Screening of crystals that contain germanium for a target effective electron mass

I wanted to find out which of 9 crystals that contain germanium had an effective electron mass of 0.201 mₑ, within 0.004 mₑ. The candidates were calculated one at a time with PBEsol+D3 in GPAW 26.7.0. For the geometry, structures that had previously been relaxed with PBE were used.

Before the search, the band gap of each candidate was collected from earlier calculations:

```
candidate           band gap (eV)
Zn2SiGeN4 (Pc)                2.4
Mg3ZnSi2Ge2N8 (P1)            2.9
SiGe4SnN8 (P1)                1.3
Mg2SiGeN4 (Pc)                3.2
Si3Ge3N8 (Imm2)               2.0
Ge3SnO8 (Cmmm)                0.8
SiGeSn2O8 (Pm)                0.9
Ge2SnN4 (Cc)                  0.6
MgZn3Si2Ge2N8 (P1)            2.7
```

Among crystals that contain germanium, a larger band gap had mostly come with a larger effective electron mass in earlier results, so this trend was followed when picking candidates.

The first calculation was for Si3Ge3N8, and the result was 0.370 mₑ. This was too high, so a crystal with a smaller band gap was chosen next: Ge2SnN4, whose band gap was 0.6 eV. It gave 0.127 mₑ. A linear estimate based on the last two results gave a band gap of about 1.0 eV. The closest remaining candidate, SiGeSn2O8 at 0.9 eV, gave 0.201 mₑ. This was the crystal that was being looked for, so the search ended.